Target: a film height of 4.863 Å ± 0.010 Å for VClO (single layer). Setting varied: biaxial strain in its plane. Method: PBEsol in VASP. Runs are available only at 0, +1.2, +2.4 and +4.8 %.

At 0 %, the starting point, the result is 4.967 Å. With the first run at an end of the range and its result too high, the remaining candidates lie on one side. +1.2 % is run next and gives 4.899 Å. The last step went the right way but not far enough, so the next run is at +2.4 %. It gives 4.839 Å. The available settings do not reach 4.863 Å within the tolerance. It lies between the results for +1.2 % and +2.4 %, which are neighbours. +2.4 % is nearest, with 4.839 Å. By linear interpolation, the target corresponds to about +1.9 %.